The goal is a Young's modulus of 286 GPa, within 20 GPa. There are 13 crystals that contain carbon to choose from, and each is calculated with PBE in the unnamed plane-wave code only when needed.

Known from earlier calculations, the volume per atom of each candidate is given in the following table.

```
candidate         volume per atom (Å³)
HfTi5W2C8 (C2/m)                 10.53
Ta2SiC (P4/mmm)                  14.15
Si3SnC2 (P3m1)                   16.04
CdCO3 (R-3c)                     12.00
TaNb2CN2 (Imm2)                  11.05
TiTa2NbC4 (R3m)                  10.99
Hf3TiC2N2 (P4mm)                 11.72
Si7SnC8 (Pm)                     11.16
TiNbC2 (P4/mmm)                  10.76
HgPd3C (Pm-3m)                   14.78
MoSiC2 (Ima2)                    11.77
Sc6In2CN (Fm-3m)                 18.35
TaNb2C3 (P-6m2)                  11.63
```

In earlier results for crystals that contain carbon, crystals with a larger volume per atom mostly show a lower Young's modulus. That is the rule used here to select candidates. First, Si3SnC2 is calculated, giving 157 GPa. Since the result is too low, we pick a crystal with a smaller volume per atom, namely HgPd3C (14.78 Å³), and get 70 GPa. Against the rule of thumb, HgPd3C takes the result further from the target. Clearly volume per atom is not the only factor, and the search continues. Since the result is too low, we pick a crystal with a smaller volume per atom, namely TaNb2C3 (11.63 Å³), and get 296 GPa. Since the result lies within the tolerance, the search is over and this crystal is the one sought.